# Searching crystals that contain chlorine for a given elastic constant C12

The aim is to find, among 12 crystals that contain chlorine, a crystal whose elastic constant C12 is 18.6 GPa, to within 2.0 GPa. Candidates are calculated one after the other using PET-OMAD-S in UPET. For each candidate, the formation energy is known from earlier calculations:

| candidate | structure | formation energy (eV/atom) |
|---|---|---|
| ScH2Cl | P6/mmm | -1.04 |
| Cs5Br4Cl | I4/m | -1.91 |
| Mg2CdPCl3 | P4/mmm | -1.16 |
| LuH2Cl | P6/mmm | -0.96 |
| CsLaAsCl | R3m | -1.47 |
| Sc3Si2Cl | P-3m1 | -0.91 |
| MgZr2N3Cl | P4/mmm | -1.57 |
| K3BrCl2 | I4/mmm | -1.93 |
| NaAgCl2 | P3m1 | -1.12 |
| CsCl | rock salt | -2.01 |
| Mg4PCl5 | P-62m | -1.48 |
| LiCl | rock salt | -1.87 |

Among crystals that contain chlorine, a higher formation energy has mostly gone with a higher elastic constant C12 in earlier results. That is a useful guide for picking the next candidate.

1. The search starts with Mg2CdPCl3, which gives 24.9 GPa.
2. That is above the target. Next comes CsLaAsCl, with a lower formation energy of -1.47 eV/atom, and it gives 19.4 GPa.

That is close enough to 18.6 GPa, which makes this the crystal the search was after.